**Finding the pressure that sets the lattice parameter a of TlBi (CsCl type)**

The target is a lattice parameter a of 3.890 Å for TlBi (CsCl type), with a tolerance of 0.002 Å. The pressure is varied, and each setting is calculated with PET-OMAD-S in UPET 0.3.1. Only the values 0, 0.5, 1 and 1.5 GPa can be sampled in the calculations.

A first run at 0.5 GPa yields 3.874 Å.

The last value was too low. It is known that pressure usually shortens the lattice parameters. This points to 0 GPa as the next setting. The run gave 3.889 Å. At 0 GPa, the value is 3.889 Å. This meets the target of 3.890 Å. The search took two runs.